Here we have 12 arsenic-doped crystals, and we want the one whose substitution energy is 2.131 eV, within 0.090 eV. We'll compute substitution energy candidate by candidate with PBE+D3(BJ) in VASP 6.6.1.

Let's start from what we have: the change in volume per atom of every candidate, known from earlier calculations.

| candidate | crystal structure | defect | change in volume (%) |
|---|---|---|---|
| Mo4Te3Se5 | P3m1 | As-doped, cell of 36 atoms | −0.76 |
| ZrHfS4 | P-3m1 | As-doped, +1.5% biaxial strain in the (0001) plane, cell of 24 atoms | −0.81 |
| TaW2MoS8 | P-6m2 | As-doped, cell of 36 atoms | 0.39 |
| SiS2 | Ibam | As-doped, cell of 36 atoms | 0.19 |
| Hf3TiSe8 | P2/m | As-doped, cell of 24 atoms | −1.10 |
| WMoTe2S2 | P3m1 | As-doped, cell of 36 atoms | −1.37 |
| W2TeS3 | P3m1 | As-doped, cell of 24 atoms | −0.04 |
| Ga3InSeS3 | P3m1 | As-doped, cell of 32 atoms | −0.91 |
| Pt4Te3Se5 | P3m1 | As-doped, cell of 36 atoms | −0.83 |
| W2SeS3 | P-6m2 | As-doped, cell of 36 atoms | 0.02 |
| Mo2TeSe3 | P3m1 | As-doped, −3% biaxial strain in the (0001) plane, cell of 24 atoms | −1.75 |
| GaIn3Se2S2 | P3m1 | As-doped, cell of 32 atoms | −0.73 |

Here's a helpful pattern: among arsenic-doped crystals, the change in volume per atom and the substitution energy tend to rise together. A larger change in volume per atom mostly means a higher substitution energy.

We start with As-doped WMoTe2S2, and its substitution energy comes out at 0.223 eV. This is too low. A crystal with a larger change in volume per atom is next. This is As-doped SiS2, with a change in volume per atom of 0.19 %. It gives 2.277 eV. From a straight line through the last two results, the target sits at about 0.08 % in change in volume per atom. Nearest of the remaining candidates is As-doped W2SeS3 (0.02 %), which gives 2.120 eV. So this is the crystal we were looking for.